Out of 11 films that contain nitrogen, I looked for one with a band gap of 1.69 eV, within 0.07 eV. Each candidate was calculated in turn using PBEsol in VASP 6.6.1. Values of the mean nearest-neighbour distance from earlier calculations are available for all the candidates and are listed in the table.

```
candidate,crystal structure,film,mean nearest-neighbour distance (Å)
Al3InN4(010),Cm,6.4 Å,1.86
ScGa2InN4(010),–,"12 Å, Sc at the surface",1.98
Ti2CrN3(001),Immm,17.5 Å,2.03
Y2Al3Ga5N10(11-20),–,"8 Å, Y at the surface",1.92
GaAlN2(100),Pmn2_1,4.7 Å,1.84
ScAlN2(001),I4_1/amd,8.4 Å,2.05
TaNbCN(11-20),R3m,6.3 Å,2.09
Hf2TiN3(100),C2/m,6.6 Å,2.14
Sc4AlN5(010),Immm,4.4 Å,2.10
Y2ScAlN4(010),C2/m,8.1 Å,2.09
ZnCdNF(11-20),P3m1,6.8 Å,2.03
```

Previous results indicate that, for films that contain nitrogen, those with a larger mean nearest-neighbour distance tend to have a smaller band gap. I used this to select the candidates. I began with Hf2TiN3(100), which gives 0.00 eV. As this is too low, a crystal with a smaller mean nearest-neighbour distance was needed, and Y2Al3Ga5N10(11-20), at 1.92 Å, gives 1.74 eV. Since this is within the tolerance, the search ended here with the crystal that was being looked for, having needed two runs.